## Finding a crystal with a wanted density among crystals of space group R-3m

This part looks for a crystal among 16 crystals of space group R-3m whose density is 4.0 g/cm³, with a tolerance of 0.4 g/cm³. Candidates are calculated one after the other with LDA, using the unnamed plane-wave code.

The mean atomic mass of each candidate is already known and is listed in the table below.

```
candidate  mean atomic mass (u)
MgCN2                      16.1
MgAl14Ga                   29.5
LaCuO2                     58.6
GeSnN2                     54.8
Nb4Te3                    107.8
Au4C3                     117.7
Bi3Se4                    134.7
Y2ScGaN4                   43.6
MnNiS2                     44.4
Au2BrCl                   127.3
ScAlN2                     25.0
TiGe                       60.2
Y2ScAlN4                   38.2
Ag2BrCl                    82.8
TiAl                       37.4
FeIr                      124.0
```

Earlier results for crystals of space group R-3m show that those with a higher mean atomic mass mostly also have a higher density. This was used to guide the choice of candidates. Starting with Ag2BrCl, the density comes out as 6.7 g/cm³. Since the result is above the target, a crystal with a lower mean atomic mass is chosen next. This is GeSnN2, whose mean atomic mass is 54.8 u, and it gives 7.3 g/cm³. The result for GeSnN2 moved away from the target, against the rule of thumb, so the mean atomic mass is not all that counts. The search goes on from here. Since the result is above the target, a crystal with a lower mean atomic mass is chosen next. This is MgCN2, whose mean atomic mass is 16.1 u, and it gives 2.6 g/cm³. A linear estimate points to a mean atomic mass of about 27.6 u. Among the remaining crystals, MgAl14Ga is closest (29.5 u). For it, 3.0 g/cm³ is found. The value is too low. The next choice is therefore Y2ScAlN4, which has a higher mean atomic mass of 38.2 u, and its result is 5.4 g/cm³. The last two results give a straight line. The target lies at a mean atomic mass of about 33.1 u. Of the candidates left, TiAl is closest (37.4 u). It gives 3.9 g/cm³. This matches the target of 4.0 g/cm³ within the tolerance, so the search among the crystals ends here.